**Finding the biaxial strain in the (0001) plane that gives Bi8Te9 (R-3m) the wanted in-plane stress**

This section looks for the biaxial strain in the (0001) plane that brings the in-plane stress of Bi8Te9 (R-3m) to -0.64 GPa within 0.10 GPa. Each run is an rVV10 calculation in the unnamed plane-wave code. The settings we are able to run are -2, -1, +1 and +2 %, and no others.

The first setting is -2 %, which gives -1.24 GPa.

It helps to remember that more stretching needs more tensile stress. Our value is too low, so +1 % is the next setting on the right side, and it gives 0.57 GPa.

Fitting a straight line to the last two points gives about -1.0 %. The closest setting we can use is -1 %, with a result of -0.61 GPa.

This is within the tolerance of the target, so the search stops here.